We want to find the biaxial strain in the (0001) plane at which MgZnO2 (R-3m) has an in-plane stress of -4.24 GPa, give or take 0.90 GPa. To find it, we run optB88-vdW in SIESTA. Runs exist for -2.4, -1.2, +1.2 and +2.4 %. Those are the only settings we can pick from.

So first we try -2.4 %. That gives -9.43 GPa. The current value is too low. It is known that more stretching needs more tensile stress. Following that, the next setting is -1.2 %, with a result of -4.23 GPa. This result is within the tolerance, which ends the search.